Among 15 crystals that contain lead, is there one whose elastic constant C13 comes to 48.20 GPa, within 3.00 GPa? The elastic constant C13 of each candidate is worked out in turn, using MACE-MPA-0 in MACE.

Earlier calculations already give the mean nearest-neighbour distance of each candidate, as the table below shows.

```
candidate            mean nearest-neighbour distance (Å)
GePb6C5 (P31m)                                      2.34
Ge4Pb (I-4m2)                                       2.55
SnPb4Se2S3 (I4/mmm)                                 2.97
GePb4 (R-3m)                                        2.86
SrSc2PbO6 (P4/mmm)                                  2.23
Ge3Sn7Pb2 (P3m1)                                    2.73
Pt3SnPbTeS (R3m)                                    2.52
PbBiSbO6 (P312)                                     2.10
LaPbB12 (P4/mmm)                                    1.89
BaPb5 (P6/mmm)                                      3.34
Ca3Li3CdPb (R-3m)                                   3.37
SnPb4Te2Se3 (R3m)                                   3.14
MnCo3Si3Pb (R3)                                     2.36
ZrHfPb2O6 (R3m)                                     2.13
Mg5PbSe6 (P3m1)                                     2.63
```

The choice is guided by what earlier results show for crystals that contain lead: those with a larger mean nearest-neighbour distance mostly have a lower elastic constant C13.

We start with Mg5PbSe6, which gives 28.91 GPa.

The last result is too low. Going to a smaller mean nearest-neighbour distance means SrSc2PbO6, with 2.23 Å, and its result is 67.75 GPa.

A straight line through the last two points suggests a mean nearest-neighbour distance near 2.43 Å. Of those left, MnCo3Si3Pb (2.36 Å) comes closest, and yields 68.60 GPa.

The result for MnCo3Si3Pb moved away from the target, against the rule of thumb, so the mean nearest-neighbour distance is not all that counts. The search goes on. Since the value is above the target, a crystal with a larger mean nearest-neighbour distance comes next. Ge4Pb, whose mean nearest-neighbour distance is 2.55 Å, yields 40.03 GPa.

A linear estimate from the two latest results places the target at about 2.50 Å in mean nearest-neighbour distance. Pt3SnPbTeS, at 2.52 Å, is the closest remaining candidate, giving 48.34 GPa.

This is the crystal being sought, so the search ends here.